**Screening point defects in crystals that contain indium for a given change in volume per atom**

Using GFN1-xTB in tblite, we calculate the change in volume per atom of 11 point defects in crystals that contain indium one by one until a value of −4.0 %, within 0.1 %, is found.

The distance to the site's neighbours of each candidate is known from earlier calculations and is listed below.

| candidate | crystal structure | defect | mean distance to neighbours (Å) |
|---|---|---|---|
| Al2Ga2InAs5 | R3m | Si-doped, cell of 30 atoms | 2.36 |
| Ga2InP3 | Cm | 25% Mg, −3.6% biaxial strain in the (11-20) plane | 2.40 |
| AlGaIn2P4 | R3m | 6.25% Te | 2.80 |
| Ga2InAs2P | P3m1 | 5.56% S | 2.56 |
| AlInP2 | I-42d | Ge-doped, cell of 32 atoms | 2.49 |
| AlGaInP3 | P3m1 | Hg-doped, cell of 24 atoms | 2.61 |
| In4AsP3 | R3m | Pb-doped, cell of 32 atoms | 2.64 |
| Al2In5AsP6 | Imm2 | 10% Sn | 2.54 |
| Al4GaInAs2P4 | C2 | S-doped, cell of 36 atoms | 2.50 |
| Ga3InAs2P2 | R3m | Se-doped, cell of 32 atoms | 2.59 |
| In2AsP | P-4m2 | C-doped, cell of 24 atoms | 2.28 |

The choice of candidates follows a trend from earlier results for point defects in crystals that contain indium: a larger distance to the site's neighbours mostly comes with a larger change in volume per atom.

1. The calculation begins with Al2In5AsP6 with 10% Sn and yields −0.4 %.
2. The value is too high. We therefore turn to C-doped In2AsP, whose distance to the site's neighbours is smaller at 2.28 Å, and obtain −4.0 %.

This crystal meets the target, and no further candidates are examined.